The task is to find the pressure at which Si7Ge (Pmm2) has a volume per atom of 19.594 Å³, within 0.040 Å³. Calculations with LDA in CP2K 2026.2 provide the answer. Only the settings 0, 1, 2, 3 and 4 GPa are available for runs.

The search begins at 0 GPa, which gives 19.817 Å³.
The current value is too high. From physics we know that pressure lowers the volume per atom, so 1 GPa is the sensible next choice. It yields 19.612 Å³.
At 1 GPa the result, 19.612 Å³, lies within the tolerance. This takes two runs in total.